Selecting crystals of space group Pm-3m that contain nitrogen by their Young's modulus

We sought the crystal among 9 crystals of space group Pm-3m that contain nitrogen whose Young's modulus is 277 GPa, within 7 GPa. The Young's modulus was calculated for one candidate at a time with PBE in the unnamed code.

The table below lists the formation energy of each candidate, taken from earlier calculations.

```
candidate  formation energy (eV/atom)
Cr3InN4                        0.0388
Sc3HfN4                       -1.9140
Zr4CN3                        -1.5606
V3InN4                        -0.3181
Sc4CN3                        -1.4574
Zr4C3N                        -1.1682
ZrIn3N4                       -0.0415
Sc4C3N                        -0.6076
Ti3InN4                       -0.9468
```

Among crystals of space group Pm-3m that contain nitrogen, a higher formation energy mostly goes with a lower Young's modulus, according to earlier results. We use this to guide the search.

1. For the first candidate, Zr4CN3, the Young's modulus came out as 387 GPa.
2. The last result exceeded the target. We therefore moved to a higher formation energy and calculated Ti3InN4 (-0.9468 eV/atom), obtaining 349 GPa.
3. Since the value was above the target, we chose a crystal with a higher formation energy. The choice was V3InN4, at -0.3181 eV/atom, which gave 291 GPa.
4. The last two results define a straight line that reaches the target at a formation energy of about -0.1663 eV/atom. The nearest remaining candidate, ZrIn3N4 with -0.0415 eV/atom, gave 171 GPa.

After four runs, no candidate met the search criterion. The values obtained, together with the selection rule, place the formation energy of the sought crystal between -0.3181 eV/atom and -0.0415 eV/atom. No remaining untested crystal has a formation energy in that range. The nearest value, 291 GPa, was obtained for V3InN4.